### Worked example: searching crystals of two elements for a given band gap

Among 12 crystals of two elements, we search for one with a band gap of 1.17 eV within 0.10 eV, calculating each candidate separately with PBEsol+SOC in the unnamed plane-wave code.

We start from the mean atomic mass, which is known for all candidates:

| candidate | structure | mean atomic mass (u) |
|---|---|---|
| K2Te | antifluorite | 68.60 |
| CdF2 | fluorite | 50.14 |
| GaAs | wurtzite | 72.32 |
| Bi2Se3 | R-3m | 130.97 |
| LiI | rock salt | 66.92 |
| Li2Se | antifluorite | 30.95 |
| KBr | rock salt | 59.50 |
| MgSe | rock salt | 51.64 |
| TlF | Pbcm | 111.69 |
| LaBr3 | P6_3/m | 94.66 |
| Ir2P | antifluorite | 138.47 |
| InSe | R3m | 96.90 |

Among crystals of two elements, earlier results show that the band gap is mostly smaller where the mean atomic mass is higher. This rule guides the search.

1. Starting with KBr, the calculation gives a band gap of 4.12 eV.
2. Too high, then. Next is Bi2Se3, whose mean atomic mass of 130.97 u is higher, and it yields 0.31 eV.
3. A straight line through the last two results puts the target at a mean atomic mass of about 114.84 u. Of the remaining candidates, TlF (111.69 u) comes nearest and gives 2.70 eV.

After three runs, the search stops. Given the results and the guiding rule, the wanted crystal should have a mean atomic mass between 111.69 u and 130.97 u, yet no candidate still untried lies in that range. Of all the crystals computed, Bi2Se3 came closest, with 0.31 eV.